Using VASP with HLE17, the band gap is calculated for one candidate at a time, to find which of 10 crystals of two elements has a value of 1.4 eV, within 0.2 eV. The crystal structures used here had been relaxed beforehand with a different method, HSE06. The table below lists the known mean atomic mass for each of the candidates.

```
candidate    structure  mean atomic mass (u)
SiO2            P3_221                 20.03
PbTe         rock salt                167.40
In2O3             R-3c                 55.53
SiC               P3m1                 20.05
SnO2            rutile                 50.24
GaN        zinc blende                 41.87
BeTe       zinc blende                 68.31
HfO2          P4_2/nmc                 70.16
ZnTe          wurtzite                 96.49
BN            wurtzite                 12.41
```

For crystals of two elements, previous calculations suggest that a higher mean atomic mass usually goes together with a smaller value of the band gap. The search made use of this trend.

For the first candidate, ZnTe, the calculated band gap is 1.8 eV. Since the result is above the target, a crystal with a higher mean atomic mass is chosen next. This is PbTe, whose mean atomic mass is 167.40 u, and it gives 1.4 eV. The result is within the tolerance, which means this crystal is the answer, found after two runs.